Goal: among 11 films that contain chlorine, find one with an electron affinity of 4.041 eV within 0.100 eV. The electron affinity is computed with HSE06 in VASP 6.6.1 for one candidate after another. The crystal structures were relaxed beforehand with PBEsol. From earlier calculations I already have the band gap of every candidate. They are listed here.

```
candidate       crystal structure                               film  band gap (eV)
Li3ICl2(100)               I4/mmm                              7.8 Å          4.208
NaLiCl2(110)               P4/mmm                              8.1 Å          6.547
Cu2AgCl3(100)               I-4m2                              7.5 Å          2.304
AgCl(110)               rock salt                              9.6 Å          2.420
InAuCl2(001)                    –             9 Å, Au at the surface          3.636
PbCl2(110)               fluorite                              9.8 Å          4.498
SiGe2Cl(001)                    –  10 Å, H-capped, Cl at the surface          1.467
LiAgCl2(11-20)                R3m                              8.0 Å          4.356
Rb2CdCl4(100)              I4/mmm                             13.0 Å          4.519
Rb2CaH3Cl(001)                  –            15 Å, Cl at the surface          4.767
Cs2TiCl6(111)               Fm-3m                             11.8 Å          3.726
```

Earlier results for films that contain chlorine show that those with a larger band gap mostly have a smaller electron affinity. This relation guides the choice among the candidates.

For LiAgCl2(11-20), the first candidate, I get 3.209 eV.

Below the target, so next comes InAuCl2(001), whose band gap is smaller at 3.636 eV. It gives 3.261 eV.

Since the result is below the target, I picked a crystal with a smaller band gap: Cu2AgCl3(100), at 2.304 eV. It gives 4.054 eV.

That is within tolerance of the target, so this is the crystal the search was for.